Zr3Hf2TiN6 (Cm): the biaxial strain in the (001) plane for a given density

Wanted is the biaxial strain in the (001) plane at which the density of Zr3Hf2TiN6 (Cm) comes to 9.16 g/cm³, give or take 0.01 g/cm³. The answer comes from calculations with PBEsol in VASP. Results can be obtained at 0, +0.5, +1 and +1.5 % only.

The first run, at 0 %, gives 9.35 g/cm³.

So far the value is too high. It is known that stretching a crystal usually lowers its density. This points to +1 % as the next setting. The result is 9.22 g/cm³.

A straight line through the last two runs reaches the target near +1.46 %. The nearest available setting is +1.5 %, which gives 9.16 g/cm³.

This is within the tolerance of the target. The search ends with three runs in total.